Using HSE06@PBE in GPAW, we calculate the electron affinity of 9 films with (11-20) faces one at a time until one reaches 1.55 eV, within 0.10 eV. The calculations start from crystal structures that PBE has already relaxed.

We already know the band gap of each candidate from previous calculations. The values are as follows.

```
candidate         crystal structure   film  band gap (eV)
LiYNCl(11-20)                   R3m  3.5 Å            2.8
K2NaCl3(11-20)                P-3m1  4.3 Å            5.8
AlGaInN3(11-20)                P3m1  6.6 Å            2.1
AlGaIn2P4(11-20)               P3m1  4.0 Å            2.8
Zn2SeS(11-20)                  P3m1  5.9 Å            3.5
ZnBeSe2(11-20)                 P3m1  7.7 Å            3.6
RbClO3(11-20)                   R3m  9.1 Å            6.5
BaSrF4(11-20)                  R-3m  8.6 Å            7.5
CaClF(11-20)               P6_3/mmc  5.9 Å            6.4
```

For films with (11-20) faces, earlier results link a larger band gap to a smaller electron affinity in most cases. We let this steer the search. First we calculate BaSrF4(11-20), which gives an electron affinity of 0.79 eV. We need a higher value, so we choose CaClF(11-20), with a smaller band gap of 6.4 eV. Its result is 1.55 eV. The result lies within the tolerance of the target, which makes this the crystal we seek.